## Finding the biaxial strain in the (001) plane that gives W (bcc) the wanted basal-plane product of resistivity and mean free path

Goal: find the biaxial strain in the (001) plane that brings the basal-plane product of resistivity and mean free path of W (bcc) to 8.335 ×10⁻¹⁶ Ω m² within 0.040 ×10⁻¹⁶ Ω m², using PBEsol calculations in the unnamed code. My runs are limited to -3, -1.5, +1.5 and +3 %.

Starting point: −3 %, with a result of 6.821 ×10⁻¹⁶ Ω m². I began at one end of the available settings. The value was too low, so the only settings left to try were on one side, and I continued with −1.5 %. It gave 7.442 ×10⁻¹⁶ Ω m². The straight line through the last two results meets the target at about +0.7 %. At +1.5 %, the closest setting, the result is 8.352 ×10⁻¹⁶ Ω m². This is close enough to the target of 8.335 ×10⁻¹⁶ Ω m², and the search ends after three runs.